### Crystals that contain manganese: locating a target band gap

The task is to find a crystal with a band gap of 0.9 eV, within 0.1 eV, among 13 crystals that contain manganese. The band gap of each candidate is computed separately with LDA+U in VASP 6.6.1. The crystal structures were relaxed beforehand with PBEsol.

Each candidate's mean atomic mass, known in advance, is given below.

```
candidate	mean atomic mass (u)
MnAsPO6 (P312)	28.5
DyMn2Si2 (I4/mmm)	65.7
SrMnTeO6 (P312)	40.7
Nb2MnO6 (P4_2/mnm)	37.4
Ca3MnO4 (C2/m)	29.9
BaSrMn2O6 (Fm-3m)	43.1
BaY2MnO5 (Immm)	50.0
Mg3MnO4 (C2/m)	24.0
Mn4ZnCdO8 (F222)	37.5
MnBi2Se4 (C2/m)	112.7
Y2Mn2O7 (Fd-3m)	36.3
MnP2O6 (P-31m)	23.7
La2Mn2O7 (Fd-3m)	45.4
```

The choice is guided by a trend seen in earlier results for crystals that contain manganese: a higher mean atomic mass mostly comes with a smaller band gap.

We begin with MnAsPO6 and obtain 2.2 eV.

This result is too high. A crystal with a higher mean atomic mass is tried next. That is BaY2MnO5, with a mean atomic mass of 50.0 u. It gives 0.0 eV.

A straight line through the last two results puts the target at a mean atomic mass of about 41.2 u. Of the remaining candidates, SrMnTeO6 comes nearest (40.7 u). It gives 2.2 eV.

The line through the two most recent results reaches the target near a mean atomic mass of 46.2 u. We take La2Mn2O7 (45.4 u) and obtain 0.9 eV.

Since this agrees with the target 0.9 eV, the crystal sought has been found.